Which of 10 crystals of space group R-3m attains a band gap of 4.779 eV, within a tolerance of 0.200 eV? Candidates are calculated in turn, at the r2SCAN level in GPAW.

For each candidate the formation energy has been computed before, and the results are set out here.

| candidate | formation energy (eV/atom) |
|---|---|
| Zn2PBr | -0.39 |
| RbNbN2 | -0.80 |
| GaInSb2 | 0.01 |
| Sr3Ta2O8 | -3.20 |
| TiSn3S8 | -0.72 |
| NaHF2 | -2.37 |
| RbTaN2 | -0.91 |
| Co4CuPt3O8 | -1.05 |
| Cu2H3ClO3 | -0.83 |
| CuBiF4 | -1.92 |

In earlier results for crystals of space group R-3m, the formation energies and band gaps have mostly moved in opposite directions, a higher formation energy usually meaning a smaller band gap. The selection follows this pattern.

Starting with CuBiF4, one obtains a band gap of 1.053 eV.

The next candidate, Sr3Ta2O8, has a lower formation energy, namely -3.20 eV/atom, since the last result was too low. Its value is 4.865 eV.

This is the crystal that was sought, and the search ends after two runs.